The question addressed is which share of Sb replaced by As gives Al2SbP (P-4m2) a shear modulus of 35.4 GPa to within 0.4 GPa. The answer comes from a series of PET-MAD-S 1.6 calculations in UPET 0.3.1. Calculations are limited to a fixed set of settings, namely 0, 33.3, 66.7 and 100 %.

At 33.3 %, the starting point, the result is 37.9 GPa. This is too high, and a single run does not show which way the setting should move, so a second run follows at 66.7 %. It gives 40.8 GPa.

Drawing a straight line through the two most recent results puts the target near 5 %, so the next run uses the closest available setting, 0 %, and obtains 35.4 GPa. The value is close enough to the target, and the workflow ends the search at this point.